This section finds the biaxial strain in the (10-10) plane at which AlN (wurtzite) has a strain normal to the plane of 0.52 %, within 0.10 %. The runs use PBEsol in VASP. The available runs are limited to -1.6, -0.8, +0.8 and +1.6 %.

Starting at +1.6 %, the value is -0.99 %.

The result so far is too low. Since a crystal that is stretched in a plane usually gets thinner across it, the next setting is +0.8 %. It gives -0.51 %.

By a linear estimate from the last two runs, the target lies at about -0.92 %. The next run is at -0.8 %, the closest setting. It gives 0.52 %.

This lies close enough to the target of 0.52 %. The search stops after three runs.